This search looks for the biaxial strain in the (0001) plane at which the strain normal to the plane of WMoSe2S2 (P-6m2) equals -0.226 %, with a tolerance of 0.050 %. The calculations are done with PET-OMAD-S+D3(BJ) in UPET 0.3.1. Runs can be performed at -1, -0.5, +0.5 and +1 % and at no other settings.

At +1 %, the starting point, the result is -0.465 %.

The value so far is too low. Since a crystal that is stretched in a plane usually gets thinner across it, the next setting is +0.5 %. It gives -0.233 %.

The search ends here, after two runs. The result is within the tolerance.